At which biaxial strain in the (100) plane does the mean nearest-neighbour distance of Mg2VGaP4 (I-4) reach 2.335 Å, within 0.001 Å? Calculations with r2SCAN+D3(BJ)-ATM in the unnamed code answer this. Only the values -1, 0, +1 and +2 % can be sampled in the calculations.

A first run at 0 % yields 2.341 Å. The last value was too high. It is known that stretching a crystal usually moves its atoms apart. This points to -1 % as the next setting. The run gave 2.335 Å. This value is close enough to the target. The search is complete after two runs.